### Screening crystals that contain nickel by bulk modulus

Among 12 crystals that contain nickel, the search looks for a bulk modulus of 41.7 GPa, within 5.0 GPa. Each candidate receives its own calculation with PET-OMat-S in UPET 0.3.1. Earlier calculations give the volume per atom of each candidate, as the following table lists.

```
candidate             volume per atom (Å³)
CoNiSi2Ge2 (R-3m)                     14.1
TiAl2Ni3 (P-3m1)                      12.5
MnNiTe2 (R-3m)                        20.8
Fe3Ni2Pt (P4/mmm)                     12.2
Ta8NiPt3 (P422)                       17.2
Mn2FeCoNi12 (I4/mmm)                  11.1
InNi3 (Pmmm)                          13.1
Ti2CoNiSi2 (Pmn2_1)                   13.1
Mn6NiPt5 (Pmmm)                       14.6
NiSbTe4 (P2/m)                        27.4
ZrHfNi6 (P-6m2)                       13.0
Zn2Ni6C (Fm-3m)                       10.8
```

In earlier results for crystals that contain nickel, the bulk modulus is mostly lower when the volume per atom is larger. The candidates are chosen with this in mind.

Starting with MnNiTe2, the search obtains 54.4 GPa. The value is too high, so NiSbTe4, with a larger volume per atom of 27.4 Å³, comes next and gives 38.9 GPa. The search ends here, after two runs, with this crystal as the answer.